Search among crystals of space group P3m1 for a wanted maximum zone-centre phonon frequency without LO shift

Calculations with PET-MAD-S 1.6 (UPET) were run on one candidate after the other to find which of 10 crystals of space group P3m1 has a maximum zone-centre phonon frequency without LO shift of 799 cm⁻¹, with a tolerance of 20 cm⁻¹. From earlier calculations, the bulk modulus is already known for every candidate. These values are collected below.

```
candidate,bulk modulus (GPa)
Sc3Al3Ga2N8,172.75
Ga3In3As2N4,104.38
Cu4BrCl3,57.91
Al3AsP2,75.36
Zn3Cd3Te4Se2,44.32
In3SbP2,55.60
Ga2InBi3,38.87
InB5Sb4As2,93.44
TiTa5Al2C4,165.58
AlGaIn4Sb6,44.94
```

The choice of candidates was guided by earlier results for crystals of space group P3m1, in which those with a higher bulk modulus mostly show a higher maximum zone-centre phonon frequency without LO shift.

1. Calculation starts with Ga2InBi3, which gives 181 cm⁻¹.
2. Since the value is below the target, the next choice is Sc3Al3Ga2N8, whose bulk modulus is higher at 172.75 GPa. The result is 789 cm⁻¹.

Hence this crystal is the one being looked for, and no further candidates need to be examined.